# Dependence of the mean nearest-neighbour distance of ZrHfSiO6 (P2) on pressure

At which pressure does ZrHfSiO6 (P2) attain a mean nearest-neighbour distance of 1.7646 Å, within 0.0004 Å? The question was addressed by a series of PBEsol calculations in VASP 6.6.1. No settings other than 0, 0.5, 1, 1.5 and 2 GPa are accessible in the calculations.

At 1 GPa, the first calculation yielded 1.7622 Å. It is known that pressure usually brings the atoms closer together. Because the current value is too low, 0 GPa was chosen next, and it yielded 1.7666 Å. A linear estimate from the last two results places the target near 0.45 GPa. The closest available setting is 0.5 GPa, which gave 1.7644 Å. This is within the tolerance of the target, and the search was ended after three runs.